The aim here is to find the pressure at which BaCaW2O8 (I-4) attains a volume per atom of 13.7 Å³, to within 0.1 Å³. The answer comes from calculations with PBEsol, run in the unnamed plane-wave code. Within this study, a crystal can be computed at 0, 5, 10 and 15 GPa only.

Starting at 15 GPa gives a value of 12.6 Å³. It is well established that pressure lowers the volume per atom. As the current result was too low, the setting 5 GPa was the sensible next choice, and it returned 13.8 Å³. The value is acceptably close to 13.7 Å³, and no further runs are required.